**Finding a crystal with a required surface energy among films with (0001) faces**

The task is to find, among 11 films with (0001) faces, a crystal whose surface energy is 1.932 J/m², allowing a deviation of 0.100 J/m². We calculate the candidates one after another with LDA in SIESTA 5.4.2.

Earlier calculations have already given the mean nearest-neighbour distance of every candidate. These values are collected in the following table.

| candidate | crystal structure | film | mean nearest-neighbour distance (Å) |
|---|---|---|---|
| Li5In4(0001) | P-3m1 | 8.8 Å | 2.82 |
| Si3N4(0001) | P6_3/m | 7.3 Å | 1.68 |
| Na3P(0001) | P6_3/mmc | 13.2 Å | 2.83 |
| In3Ni2(0001) | P-3m1 | 10.6 Å | 2.59 |
| Cd(0001) | hcp | 13.2 Å | 2.95 |
| Na3Bi(0001) | P6_3/mmc | 4.8 Å | 3.03 |
| Rh2O3(0001) | R-3c | 7.0 Å | 1.95 |
| Cu(0001) | hcp | 12.5 Å | 2.48 |
| GeO2(0001) | P3_121 | 9.4 Å | 1.75 |
| Sb(0001) | R-3m | 7.4 Å | 2.92 |
| CoNi2(0001) | CdI2 type | 6.0 Å | 2.38 |

Among films with (0001) faces, a larger mean nearest-neighbour distance has mostly gone together with a lower surface energy in earlier results. This helps us decide which candidate to try next.

Our starting candidate is Na3P(0001), whose surface energy is found to be 0.439 J/m². We are below the target, so we look for a smaller mean nearest-neighbour distance. The choice falls on Rh2O3(0001), with 1.95 Å, which gives 1.937 J/m². This crystal meets the target within the tolerance, which concludes the search.